The question addressed here is at which share of Sb replaced by As the lattice parameter a of InSb (zinc blende) comes to 6.3192 Å within 0.0200 Å. Calculations with r2SCAN+D4 in the unnamed plane-wave code provide the answer. Runs can be carried out at 0, 25, 50, 75 and 100 %, and at no other setting.

The opening run is made at 0 % and gives 6.5297 Å. The value from the first run, made at the end of the available range, is too high. The search accordingly moves to the settings that remain on one side, beginning with 25 %, which gives 6.4246 Å.

By a linear estimate through the last two points, the target lies at about 50 %. The next run therefore uses 50 % and gives 6.3142 Å. This value lies within the tolerance of the target, so the search stops here.